At which biaxial strain in the (001) plane does the effective hole mass of Be4I5Br3 (P1) reach 2.595 mₑ, within 0.020 mₑ? Calculations with r2SCAN+D3(BJ) in GPAW are used to answer this. Calculations are available at -1.5, -1, -0.5 and 0 % and at no other settings.

At 0 %, the starting point, the result is 2.961 mₑ.

The first run was placed at one end of the range of settings, and its result came out too high. Only settings on one side are left to try, so the search moves to -1 %, which gives 2.694 mₑ.

According to a straight line through the two most recent results, the target lies at about -1.37 %. Since the nearest setting available is -1.5 %, the next run is made there and gives 2.602 mₑ.

The target of 2.595 mₑ is thereby met within the tolerance, after three runs in all.